# Searching crystals of space group I-4m2 that contain bismuth for a wanted elastic constant C12

Which of these 8 crystals of space group I-4m2 that contain bismuth has an elastic constant C12 of 51.05 GPa, within 2.00 GPa? I answered this with PET-OMat-S calculations in UPET 0.3.1, one candidate after another. The mean nearest-neighbour distance of each candidate is known from earlier calculations:

```
candidate  mean nearest-neighbour distance (Å)
Si2BiSbO8                               1.7601
GaIn2Bi3                                2.8951
TaSi2BiO8                               1.7487
Ga2InBi2P                               2.6649
VSi2BiO8                                1.7375
Mg2BiSbN4                               2.2984
Al3BiSb2                                2.7195
Ga2InBi3                                2.8387
```

Among crystals of space group I-4m2 that contain bismuth, a larger mean nearest-neighbour distance has mostly gone with a lower elastic constant C12 in earlier results, so I let that guide which candidate to try. The first run, on Ga2InBi3, gives 16.21 GPa. The value falls short, so the next candidate is Mg2BiSbN4, with the smaller mean nearest-neighbour distance of 2.2984 Å. I get 127.14 GPa. The last two results define a straight line that reaches the target at a mean nearest-neighbour distance of about 2.6690 Å. Of the candidates not yet calculated, Ga2InBi2P (2.6649 Å) is closest, and its result is 24.54 GPa. After three runs, I have not found a suitable crystal. The results and the search rule place the wanted mean nearest-neighbour distance between 2.2984 Å and 2.6649 Å, and no remaining candidate lies there. Ga2InBi2P came closest, with 24.54 GPa.